Among 11 films that contain sodium, we seek one with an electron affinity of 2.5 eV to within 0.1 eV, calculating the electron affinity with PBE in GPAW for one candidate at a time.

The candidates are listed below together with their band gap, as obtained in earlier calculations.

\begin{tabular}{lrrr}
\hline
candidate & crystal structure & film & band gap (eV) \\
\hline
Na4VSbAs4(010) & I222 & 7.0 Å & 0.29 \\
NaCuCl2(11-20) & P3m1 & 6.1 Å & 1.99 \\
Na4MgTe2Cl2(100) & I4/mmm & 8.8 Å & 1.23 \\
Na3AsSe4(100) & P-42\_1c & 7.4 Å & 1.54 \\
NaBr(110) & rock salt & 6.4 Å & 3.39 \\
NaVO3(001) & C2/c & 11.2 Å & 2.92 \\
Na3PSe4(100) & P-42\_1c & 11.1 Å & 1.49 \\
CsNaCl2(11-20) & R-3m & 8.9 Å & 4.44 \\
Na2ClF(110) & P4/mmm & 5.3 Å & 5.12 \\
Na2BrCl(11-20) & R-3m & 10.4 Å & 3.83 \\
NaC(110) & I4\_1/acd & 9.6 Å & 3.35 \\
\hline
\end{tabular}

For films that contain sodium, earlier data suggest that the electron affinity is mostly smaller where the band gap is larger, which is used to direct the search.

1. For the first candidate, Na2BrCl(11-20), the calculated electron affinity is 2.2 eV.
2. The result is below the target, so NaBr(110), with a smaller band gap of 3.39 eV, is calculated next and gives 2.4 eV.

The result agrees with 2.5 eV within the tolerance, so this crystal is the one sought.